Crystals that contain magnesium: matching a target band gap

Which of 13 crystals that contain magnesium has a band gap of 5.1 eV, within 0.2 eV? Each candidate is calculated in turn. The calculations use G0W0@PBE in VASP 6.6.1. The geometries were not relaxed in these runs. They had been relaxed with PBE before.

The mean atomic mass of every candidate is already known. It is listed below.

| candidate | mean atomic mass (u) |
|---|---|
| Mg3ZnO4 (Pmmm) | 25 |
| MgSiO3 (R3c) | 20 |
| MgGeN2 (R3m) | 31 |
| MgGeN2 (R-3m) | 31 |
| Mg4Se3S (Pm-3m) | 46 |
| Mg4TiN4 (P-43m) | 22 |
| Mg3CdO4 (Pm-3m) | 31 |
| MgCdSn2O6 (R3) | 47 |
| MgO (zinc blende) | 20 |
| Mg5Te3Se2 (C2/m) | 66 |
| MgZnO2 (C2/m) | 30 |
| MgCd3O4 (P3m1) | 53 |
| Mg2SeS (P4/mmm) | 40 |

Earlier results for crystals that contain magnesium show a trend. Those with a higher mean atomic mass mostly have a smaller band gap. This guides the choice. The rule applies only to crystals that contain magnesium.

MgGeN2 (R-3m) is calculated first. Its band gap is 3.4 eV.

This lies below the target. The search moves to a lower mean atomic mass. The candidate is MgSiO3 (20 u), and it gives 7.7 eV.

A straight line through the last two results puts the target at a mean atomic mass of about 27 u. Of the remaining candidates, Mg3ZnO4 comes nearest, at 25 u. It gives 5.0 eV.

This is the crystal sought. The search is complete.